### Finding the biaxial strain in the (0001) plane at which ScIn3O6 (R3) attains a chosen mean nearest-neighbour distance

At what biaxial strain in the (0001) plane does ScIn3O6 (R3) reach a mean nearest-neighbour distance of 2.1215 Å, within 0.0010 Å? I addressed this with a series of PBE calculations in GPAW 26.7.0. Calculations can be carried out only at the following settings: -0.8, 0, +0.8 and +1.6 %.

My first run used -0.8 % and gave a value of 2.1138 Å. The value obtained so far was too low. Since stretching a crystal usually moves its atoms apart, I chose +0.8 % as the next setting, which gave 2.1307 Å. A straight line through the last two runs reaches the target at about -0.07 %. The nearest available setting is 0 %, which gave 2.1220 Å. The result agrees with the target within the tolerance, and the search was complete after three runs.